**Share of Br replaced by Cl as a route to a target band gap in Cd3Br4F2 (I4/mmm)**

This search looks for the share of Br replaced by Cl at which the band gap of Cd3Br4F2 (I4/mmm) equals 1.677 eV, to within 0.040 eV. All runs are done with PBE in VASP 6.6.1. A run can be set up at 0, 25, 50, 75 and 100 %, but not at any other setting.

The search starts at 100 %. The result is 2.464 eV.

An end setting was tried first, and the value it gave lies above the target. The remaining candidates are therefore all on one side. 75 % is next and yields 2.286 eV.

The direction was right, but the step was too short. Going further to 25 % gives 1.879 eV.

A linear estimate from the last two runs points to about 0 %. The closest setting on offer is 0 %. It gives 1.693 eV.

That meets the target within the tolerance, so the search finishes with four runs.

The table below lists every run described above, in the order in which it was made.

```
share replaced (%)  band gap (eV)
100                         2.464
75                          2.286
25                          1.879
0                           1.693
```